Which of 12 crystals with the Heusler structure reaches a maximum atomic spin moment of 3.628 μB, within 0.100 μB? We compute candidates one by one using LDA in SIESTA. Before these calculations, another method, PBEsol, relaxes the crystal structures. Earlier calculations supply the density of states near the Fermi level of the candidates. They appear in the following table.

\begin{tabular}{lr}
\hline
candidate & DOS within 0.2 eV of the Fermi level (states/eV per atom) \\
\hline
HfCo2Sn & 0.892 \\
MnRh2Sn & 0.558 \\
MnGaCo2 & 0.557 \\
ZrGaCo2 & 0.992 \\
VCo2Sn & 1.484 \\
CrGaCo2 & 1.092 \\
V2MnSi & 1.369 \\
TaMn2Al & 0.803 \\
GaFeCo2 & 0.380 \\
Mn2AlW & 0.896 \\
ZrCo2Sn & 0.739 \\
MnNi2Si & 0.705 \\
\hline
\end{tabular}

The choice follows a trend from earlier results: in crystals with the Heusler structure, the density of states near the Fermi level and maximum atomic spin moment mostly move in opposite directions, so a higher density of states near the Fermi level points to a smaller maximum atomic spin moment.

1. First candidate: MnNi2Si. Its maximum atomic spin moment comes out at 3.163 μB.
2. Since the value is too low, we try MnRh2Sn, which has a lower density of states near the Fermi level (0.558 states/eV per atom). Result: 3.653 μB.

That matches 3.628 μB, and the search ends with this crystal after two runs.